## Which of the crystals of space group Cmce that contain oxygen has the wanted band gap?

Which of 8 crystals of space group Cmce that contain oxygen has a band gap of 5.54 eV, within 0.10 eV? The band gap is calculated with PBEsol in GPAW, one candidate at a time.

Each candidate's mean atomic mass is given below. It does not need to be calculated:

```
candidate  mean atomic mass (u)
YTeO                      77.50
MgHfO3                    50.16
LaSO                      62.32
SiO2                      20.03
Bi2TeO6                   71.28
InAg3O2                   78.40
Y2WO6                     50.85
WBi2O6                    77.53
```

For crystals of space group Cmce that contain oxygen, the mean atomic mass and the band gap mostly move in opposite directions in earlier results, with a higher mean atomic mass going with a smaller band gap. The choice below follows this.

First, MgHfO3 is calculated, giving 3.22 eV.

With the value below the target, SiO2 is chosen for its lower mean atomic mass of 20.03 u. It yields 5.50 eV.

This crystal matches the target of 5.54 eV within the tolerance, so it is the one we were looking for.